The biaxial strain in the (010) plane at which VW3 (Cmmm) reaches a target minimum optical phonon frequency

At which biaxial strain in the (010) plane does the minimum optical phonon frequency of VW3 (Cmmm) come to 83.70 cm⁻¹, within 0.40 cm⁻¹? Calculations with PET-OMAD-S in UPET 0.3.1 are used to answer this. Calculations are available only at the following settings: 0, +0.8, +1.6 and +2.4 %.

The first setting tried is 0 %, and the value there is 91.98 cm⁻¹. The search proceeds to +0.8 % and obtains 90.55 cm⁻¹. This follows from the first run, made at the edge of the range, having returned too high a value, which left only one side to explore. The last step went the right way but not far enough, so the next run is at +1.6 %. It gives 87.19 cm⁻¹. A linear estimate from the last two runs puts the target at about +2.43 %. The closest setting available is +2.4 %, and it gives 83.88 cm⁻¹. This value is acceptable, being within the tolerance, and the search concludes with four runs in all.